**Finding the biaxial strain in the (0001) plane that gives TiSe2 (CdI2 type) the wanted density**

This page tracks a search: what biaxial strain in the (0001) plane brings the density of TiSe2 (CdI2 type) to 5.85 g/cm³, to within 0.01 g/cm³? The calculations use LDA in CP2K. We pick the answer from -2.4, -1.6, -0.8 and 0 %, because those are the only settings we can run.

The first run, at 0 %, gives 5.67 g/cm³.

So far the result is too low. We know that stretching a crystal usually lowers its density, so the next run uses -0.8 % and gives 5.73 g/cm³.

From the last two runs, a linear estimate gives about -2.40 %. The nearest setting we can use is -2.4 %, and it gives 5.85 g/cm³.

This lies within the tolerance, so the search stops here after three runs.